This memo describes a search for the biaxial strain in the (001) plane at which Hf2SiSnO8 (I-4m2) has a strain normal to the plane of -0.9 %, with a tolerance of 0.2 %. The calculations use LDA in SIESTA. Only the following settings can be evaluated: -3, -1.5, +1.5 and +3 %.

The first run, at -3 %, gives 2.1 %. With the result too high, the next setting is chosen on the side indicated by physics: a crystal that is stretched in a plane usually gets thinner across it. The run at -1.5 % returns 1.0 %.

The linear estimate based on the last two runs is approximately +1.1 %. The closest setting that can be used is +1.5 %, and it yields -0.9 %. This meets the tolerance, and the search is complete after three runs.